**Tuning the strain normal to the plane of ThSbTe (P4/nmm) by biaxial strain in the (100) plane**

This protocol describes a search for the biaxial strain in the (100) plane at which the strain normal to the plane of ThSbTe (P4/nmm) equals 0.99 % within 0.20 %. All runs use r2SCAN in the unnamed code. The runs can only be carried out at the following settings: -2, -1, +1 and +2 %.

The first run, at +1 %, gives -1.01 %. Known from physics: a crystal that is stretched in a plane usually gets thinner across it. With the current value too low, the search moves to -2 % and obtains 2.02 %. A straight line through the two latest points gives about -1.0 %. We run the nearest available setting, -1 %, and get 1.00 %. The target is reached within the tolerance after three runs, and the search is complete.